**Minimum direct gap of KNbO3 (R3m) as a function of biaxial strain in the (0001) plane, and where it meets the target**

The question here is at which biaxial strain in the (0001) plane the minimum direct gap of KNbO3 (R3m) reaches 5.020 eV, within 0.010 eV. I answered it with HSE06 calculations in VASP. The structures used here come from an earlier relaxation with PBE, not with the method used for these values. Keep in mind that we can run it at -1, 0, +1 and +2 %, and at no other setting.

The first run, at 0 %, gave 4.934 eV.

That is too low, and from one run alone it isn't clear which way to go, so the second run was at -1 %. It gave 4.833 eV.

Drawing a straight line through the last two results puts the target at roughly +0.9 %. The closest setting I could use was +1 %, and it gave 5.019 eV.

That meets the target within the tolerance, so there was no need to go further. In all, the search used three runs.